# Matching a wanted density of states near the Fermi level within crystals that contain tungsten: a computational search

Among 9 crystals that contain tungsten, we look for a density of states near the Fermi level of 0.66 states/eV per atom, allowing 0.03 states/eV per atom. Candidates are calculated one after another with LDA in VASP 6.6.1. The table below gives the known mean atomic mass of every candidate.

| candidate | mean atomic mass (u) |
|---|---|
| AlWN2 (Pmm2) | 59.7 |
| HfTiWN3 (P3m1) | 75.4 |
| Sr2MnWO6 (Fm-3m) | 51.0 |
| CoCuW (P3_112) | 102.1 |
| WAs2 (I4/mmm) | 111.2 |
| VWGe2 (Pmm2) | 95.0 |
| ZrWN2 (Pmm2) | 75.8 |
| Hf4W3 (Imm2) | 180.8 |
| NbWSe2S2 (P3m1) | 83.1 |

Earlier results for crystals that contain tungsten show that those with a higher mean atomic mass mostly have a higher density of states near the Fermi level, which guides our choice among them.

The first result, for CoCuW, is 0.93 states/eV per atom. To bring the value down, the search moves to a lower mean atomic mass and takes HfTiWN3 (75.4 u), which gives 0.44 states/eV per atom. By a linear estimate the target lies at a mean atomic mass of about 87.4 u. NbWSe2S2 (83.1 u) is the nearest candidate left and gives 0.46 states/eV per atom. The value is too low, and VWGe2, having a higher mean atomic mass of 95.0 u, is therefore examined. It gives 0.68 states/eV per atom. The search ends here, since this crystal is the one that matches 0.66 states/eV per atom.